Which of 9 crystals of space group P6/mmm that contain rhodium has a formation energy of -0.2717 eV/atom, within 0.0090 eV/atom? The formation energy is calculated for one candidate at a time with PBEsol in VASP. For all candidates the mean atomic mass is known in advance.

```json
[
  {"candidate": "YNi3Rh2", "mean atomic mass (u)": 78.47},
  {"candidate": "LaRh5", "mean atomic mass (u)": 108.91},
  {"candidate": "GdRh5", "mean atomic mass (u)": 111.97},
  {"candidate": "YRh5", "mean atomic mass (u)": 100.58},
  {"candidate": "NbRh6Ge6", "mean atomic mass (u)": 88.17},
  {"candidate": "LaRh3B2", "mean atomic mass (u)": 78.21},
  {"candidate": "RhPb", "mean atomic mass (u)": 155.06},
  {"candidate": "GaRh3Ge2", "mean atomic mass (u)": 87.29},
  {"candidate": "RhSn", "mean atomic mass (u)": 110.81}
]
```

In crystals of space group P6/mmm that contain rhodium, mean atomic mass and formation energy mostly rise together, according to earlier results. So a higher mean atomic mass points to a higher formation energy. This guides the choice.

The first calculation, for RhPb, gives -0.0755 eV/atom. This is above the target. A candidate with a lower mean atomic mass is needed, and GdRh5 (111.97 u) is chosen. It gives -0.2588 eV/atom. A straight line through the last two results puts the target at a mean atomic mass of about 108.94 u. Of the candidates left, LaRh5 is closest, at 108.91 u. It gives -0.2621 eV/atom. The value is too high. So the next pick is YRh5, whose mean atomic mass is lower, at 100.58 u. It gives -0.2640 eV/atom. Its value meets the target of -0.2717 eV/atom. This is the crystal that was looked for.